The question was which of 12 crystals of three elements had a minimum optical phonon frequency of 179.28 cm⁻¹, within 5.00 cm⁻¹. The minimum optical phonon frequency was calculated for one candidate at a time with HISS in the unnamed plane-wave code.

The table below lists the bulk modulus of the candidates, as obtained in earlier calculations.

```
candidate	structure	bulk modulus (GPa)
Ti3SbO2	P-3m1	183
TiAlAg2	P4/mmm	98
Y3ScO	Pm-3m	69
Al2CuIr	Heusler	189
TaNbW2	Heusler	271
Mg2Sc6C	Fm-3m	65
In3BN4	P-43m	199
Be4CdTe5	I-4m2	58
TaW2Mo	Heusler	299
BaMgAl3	I-4m2	49
ZnCd3Te4	P3m1	44
Y3GaO	Pm-3m	92
```

Previous results for crystals of three elements indicated that the bulk modulus and the minimum optical phonon frequency mostly rose together, with a higher bulk modulus usually meaning a higher minimum optical phonon frequency. This informed the selection.

First, In3BN4 was calculated, with a result of 135.84 cm⁻¹.

The result was too low. A candidate with a higher bulk modulus was therefore chosen, TaNbW2 at 271 GPa, and it gave 160.33 cm⁻¹.

As the result lay below the target, TaW2Mo was taken next for its higher bulk modulus of 299 GPa, and it gave 179.66 cm⁻¹.

This crystal therefore matched the target of 179.28 cm⁻¹, and the search was complete after three runs.